Determination of the strain along [100] under uniaxial stress at which VWC (Pmn2_1) reaches a specified volume per atom

The aim is to determine the strain along [100] under uniaxial stress for which VWC (Pmn2_1) attains a volume per atom of 11.736 Å³, within a tolerance of 0.009 Å³. The calculations are carried out in GPAW with PBE. Calculations are available only at the following settings: -1.6, -0.8, 0, +0.8 and +1.6 %.

The initial setting is +1.6 %, and the corresponding result is 11.861 Å³.

So far the result is too high. It is known that stretching a crystal usually gives it more volume. The search therefore moves to 0 %, which yields 11.774 Å³.

The straight line defined by the last two runs meets the target at approximately -0.70 %. The next run is therefore made at -0.8 %, the nearest available setting, giving 11.731 Å³.

This is close enough to the target of 11.736 Å³ to satisfy the tolerance. The search therefore ends, having required three runs.